The question is which pressure brings the lattice parameter c of BaPbH6 (R-3m) to 6.7175 Å, with a tolerance of 0.0200 Å. It is answered with PBEsol calculations in Quantum ESPRESSO. The available settings are limited to 0, 4, 8, 12 and 16 GPa.

The initial run is at 0 GPa. It gives 6.9416 Å.

So far the result is too high. It is known that pressure usually shortens the lattice parameters. This points to 4 GPa as the next setting, and it gives 6.7840 Å.

Since the last step fell short of the target, the next setting is 8 GPa. The result is 6.6710 Å.

None of the available settings reaches 6.7175 Å within the tolerance. The target lies between the results of the adjacent settings 4 GPa and 8 GPa, and 8 GPa is the closer of the two at 6.6710 Å. Linear interpolation gives an estimate of about 6.4 GPa.